For SnO (single layer), the question is which biaxial strain in its plane gives a band gap of 2.5 eV within 0.1 eV. It is answered with PBEsol calculations, run in SIESTA. The choice is limited to 0, +1.5, +3 and +6 %, since these are the only settings at which runs can be made.

The first run, at 0 %, gives 3.0 eV. The search began at the edge of the available settings, where the result came out too high. This leaves one direction open, and the run with +1.5 % gives 2.8 eV. The last two results, joined by a straight line, reach the target at about +3.7 %. A run at +3 %, the nearest setting, gives 2.5 eV. This is within the tolerance of the target, so the search ends after three runs.